# Finding the strain along [0001] under uniaxial stress that gives BaCO3 (R3m) the wanted density

The aim is to find the strain along [0001] under uniaxial stress at which BaCO3 (R3m) reaches a density of 4.324 g/cm³, to within 0.005 g/cm³. We use r2SCAN calculations, run in VASP 6.6.1. The workflow supports runs at 0, +1.5, +3 and +4.5 % and at no other settings.

We start at 0 %, which gives 4.393 g/cm³.

So far the result is too high. We know that stretching a crystal usually lowers its density, and that points the search toward +3 %. The run with +3 % gave 4.321 g/cm³.

This is close enough to the target of 4.324 g/cm³, and the search ends after two runs.